Using PBEsol in VASP, I look for the biaxial strain in the (110) plane at which the strain normal to the plane of CaLaSn6 (P4/mmm) equals 0.6 %, within 0.1 %. I can only run the calculations at -2, -1, +1 and +2 %, so the answer must be picked from these settings.

Starting at +2 %, I obtain -1.2 %.

With the value too low, I look at what we know: a crystal that is stretched in a plane usually gets thinner across it. This points me to -1 %, and that run gives 0.7 %.

Close enough: the search finishes here, after two runs in total.

If I interpolate between the runs, I expect exactly 0.6 % at about -0.84 %.